The aim is to find, among 10 single layers that contain selenium, a crystal whose electron affinity is 3.95 eV to within 0.05 eV. Each candidate is calculated in turn with PBEsol using GPAW 26.7.0.

The candidates and their band gaps, as obtained in earlier calculations, are as follows:

```json
[
  {"candidate": "Ga7InSe8", "band gap (eV)": 1.958},
  {"candidate": "Zr2SeS3", "band gap (eV)": 0.656},
  {"candidate": "Zr3HfSe6S2", "band gap (eV)": 0.356},
  {"candidate": "Ge4TeSe3", "band gap (eV)": 0.800},
  {"candidate": "Hf4SeS7", "band gap (eV)": 0.915},
  {"candidate": "Bi2Sb4Te3Se6", "band gap (eV)": 0.711},
  {"candidate": "ZrHf2Se2S4", "band gap (eV)": 0.692},
  {"candidate": "Sn3Se3S2O", "band gap (eV)": 1.132},
  {"candidate": "TaReSe4", "band gap (eV)": 1.230},
  {"candidate": "CdMoSeO6", "band gap (eV)": 3.345}
]
```

Since earlier results for single layers that contain selenium show that a larger band gap mostly comes with a smaller electron affinity, that relation is used to decide which candidate to try. Starting with Zr2SeS3, the calculation gives 5.36 eV. That is too high, so the next candidate should have a band gap that is larger: Ga7InSe8, with 1.958 eV. It gives 3.95 eV. This is the crystal we were looking for, so the search stops here.